Which of 11 films that contain titanium has a surface energy of 1.68 J/m², within 0.09 J/m²? The surface energy is calculated with PBEsol in VASP 6.6.1, one candidate at a time.

From earlier calculations, the mean nearest-neighbour distance is available for every candidate. These values are tabulated below.

<table>
<tr><th>candidate</th><th>crystal structure</th><th>film</th><th>mean nearest-neighbour distance (Å)</th></tr>
<tr><td>TiWSi4(010)</td><td>Amm2</td><td>10.0 Å</td><td>2.52</td></tr>
<tr><td>TiNiSi(100)</td><td>Pnma</td><td>12.2 Å</td><td>2.36</td></tr>
<tr><td>Ti4Al2CN(10-10)</td><td>P-3m1</td><td>10.4 Å</td><td>2.23</td></tr>
<tr><td>TiRuTe(110)</td><td>half-Heusler</td><td>8.6 Å</td><td>2.50</td></tr>
<tr><td>TiTaSi2(100)</td><td>Immm</td><td>3.5 Å</td><td>2.54</td></tr>
<tr><td>TiCoCu2(110)</td><td>P4mm</td><td>8.6 Å</td><td>2.37</td></tr>
<tr><td>HfTiN(100)</td><td>Cmmm</td><td>7.0 Å</td><td>2.10</td></tr>
<tr><td>TiTaO4(010)</td><td>Cmmm</td><td>10.1 Å</td><td>1.95</td></tr>
<tr><td>TiO2(010)</td><td>Pbcn</td><td>8.2 Å</td><td>1.84</td></tr>
<tr><td>TiVO4(010)</td><td>Cmmm</td><td>13.0 Å</td><td>1.87</td></tr>
<tr><td>Ti3CN2(010)</td><td>Cmmm</td><td>6.4 Å</td><td>2.06</td></tr>
</table>

The selection was guided by earlier results for films that contain titanium, according to which those with a larger mean nearest-neighbour distance mostly have a higher surface energy.

TiWSi4(010) is calculated first: 1.99 J/m².

Too high. Next is TiCoCu2(110), whose mean nearest-neighbour distance is smaller (2.37 Å). Result: 1.74 J/m².

This matches the target within the tolerance, and the search ends with this crystal.